Exercise: at which pressure does the lattice parameter a of HfTiPb2O6 (I4mm) reach 5.61 Å, within 0.01 Å? We answer this with calculations using PBEsol in the unnamed code. Only the following settings can be computed: 0, 2.5, 5 and 7.5 GPa.

At 0 GPa, the first calculation gives 5.66 Å. The value so far is too high. We know that pressure usually shortens the lattice parameters. So the next setting is 5 GPa, on the side this points to. It gives 5.61 Å. This meets the target of 5.61 Å within the tolerance. The search took two runs.